We look for a substitution energy of 7.612 eV, within 0.300 eV, among 11 arsenic-doped crystals that contain oxygen. The substitution energy is calculated with r2SCAN in the unnamed code, one candidate at a time.

First, the change in volume per atom of every candidate. Earlier calculations give these values:

```
candidate    crystal structure                      defect  change in volume (%)
PaSO              half-Heusler  As-doped, cell of 24 atoms                   2.1
Pt2Bi2O7                 Fd-3m  As-doped, cell of 44 atoms                  -0.3
TiO2                  I4_1/amd  As-doped, cell of 30 atoms                   6.0
MgCu2O3                   Pmmn  As-doped, cell of 48 atoms                   3.6
LaAlO3                    R-3c  As-doped, cell of 40 atoms                   3.6
Li2O              antifluorite  As-doped, cell of 48 atoms                   7.4
ThSeO                   P4/nmm  As-doped, cell of 24 atoms                   0.4
ZnAlNO                  Pmc2_1  As-doped, cell of 32 atoms                   5.1
Sr2Ca2BiSbO               I4mm  As-doped, cell of 35 atoms                  -1.5
ZrSiO4                  I4_1/a  As-doped, cell of 24 atoms                   7.6
KZn2BBr2O3                 R32  As-doped, cell of 36 atoms                  -0.7
```

We can lean on earlier results for arsenic-doped crystals that contain oxygen. In those, crystals with a larger change in volume per atom mostly had a higher substitution energy. The choice follows this trend. We start with As-doped Li2O. The result is 8.108 eV. This is too high, so we go to a crystal with a smaller change in volume per atom. That is As-doped TiO2, with 6.0 %. Its result is 7.686 eV. This is the crystal we were looking for.